We searched among 10 crystals that contain hafnium for one with a Debye temperature of 475.0 K, within 8.0 K, calculating the Debye temperature with PET-OMAD-S in UPET 0.3.1 for one candidate at a time.

Earlier calculations provide the volume per atom for each candidate, and these values are collected in the following table.

```json
[
  {"candidate": "ZrHf3C4 (Pm-3m)", "volume per atom (Å³)": 12.4},
  {"candidate": "ZrHf2TaN4 (R-3m)", "volume per atom (Å³)": 11.2},
  {"candidate": "HfCo2Si2 (I4/mmm)", "volume per atom (Å³)": 13.0},
  {"candidate": "HfBeSi (P6_3/mmc)", "volume per atom (Å³)": 13.8},
  {"candidate": "ScHfNi4Si4 (Cmmm)", "volume per atom (Å³)": 13.4},
  {"candidate": "Hf3Ga2Cu4 (P-62m)", "volume per atom (Å³)": 15.3},
  {"candidate": "HfWSi (Ima2)", "volume per atom (Å³)": 16.0},
  {"candidate": "Hf3CN2 (P2/m)", "volume per atom (Å³)": 11.6},
  {"candidate": "ZrHfTi2Si3Ge (Pm)", "volume per atom (Å³)": 16.1},
  {"candidate": "HfNbSiGe (Pmm2)", "volume per atom (Å³)": 17.0}
]
```

The choice of candidates was guided by earlier results for crystals that contain hafnium, in which a larger volume per atom mostly goes together with a lower Debye temperature.

For the first candidate, HfNbSiGe, we obtain a Debye temperature of 266.7 K. This is below the target, so we turned to a crystal with a smaller volume per atom, namely ZrHf3C4 (12.4 Å³), which gives 523.4 K. A straight line through the last two results puts the target at a volume per atom of about 13.3 Å³. Of those left, ScHfNi4Si4 comes nearest (13.4 Å³), and it gives 422.1 K. A straight line through the last two results puts the target at a volume per atom of about 12.9 Å³. Of the candidates left, HfCo2Si2 comes nearest, with 13.0 Å³. It gives 477.6 K. This result, 477.6 K for HfCo2Si2, meets the target of 475.0 K after four runs.